# Which biaxial strain in the (0001) plane gives Sb2Te2Se (R3m) the wanted minimum direct gap

The task is to find the biaxial strain in the (0001) plane at which Sb2Te2Se (R3m) has a minimum direct gap of 0.230 eV, to within 0.007 eV. The calculations use r2SCAN+rVV10 in VASP. Before the calculations, each structure was relaxed using PBE+D3(BJ). The calculations can be set up for the following settings and no others: -1.6, -0.8, 0, +0.8 and +1.6 %.

The search begins at 0 %, with a result of 0.245 eV. Since the value is too high and the direction is unknown, we try +0.8 %. This gives 0.211 eV. The search ends without a setting inside the tolerance. The results for 0 % and +0.8 %, which are neighbours, enclose the target of 0.230 eV. Of these, 0 % comes closest with 0.245 eV. Drawing a straight line between them gives about +0.35 % for the target.